Target: a minimum direct gap of 2.8 eV, within 0.1 eV. Candidates: 15 crystals that contain oxygen. Method: PBEsol in Quantum ESPRESSO, one candidate per run.

Previous calculations provide the following formation energy for the candidates.

| candidate | formation energy (eV/atom) |
|---|---|
| InAsO3 (R3m) | -1.377 |
| NaLiSc2Hf4O12 (Pm) | -3.317 |
| ZrWBi2O8 (C2) | -2.144 |
| CaHfSO2 (P4/mmm) | -2.745 |
| Mg3ScGaO6 (R3m) | -2.740 |
| Y2TiSnO6 (R32) | -2.715 |
| Ca2TiGeO6 (P4/mmm) | -2.759 |
| ZrHfPb2O6 (Pmm2) | -2.580 |
| HfTiW2O10 (Pmm2) | -2.574 |
| HfTiN2O (Cm) | -2.124 |
| Ba2In2O5 (Pmm2) | -2.049 |
| Cu3AgO2 (R-3m) | -0.333 |
| SiO2 (Pna2_1) | -2.879 |
| ZrSiGePbO8 (P2) | -2.092 |
| MgZn6O7 (C2/m) | -1.567 |

Previous results on crystals that contain oxygen indicate that the minimum direct gap is mostly smaller when the formation energy is higher. This trend directs the search.

The search starts with Y2TiSnO6, which gives 1.0 eV. This is too low, so the next candidate has a lower formation energy: NaLiSc2Hf4O12, with -3.317 eV/atom. It gives 4.1 eV. A straight line through the two latest results gives a formation energy of about -3.065 eV/atom. SiO2 comes nearest with -2.879 eV/atom, and its result is 5.7 eV. The result for SiO2 runs against the expected trend. The formation energy does not fully determine the outcome. Further candidates follow. Since the value is above the target, the search moves to a higher formation energy. Mg3ScGaO6, at -2.740 eV/atom, yields 2.7 eV. This crystal is the one sought, and the search stops after four runs.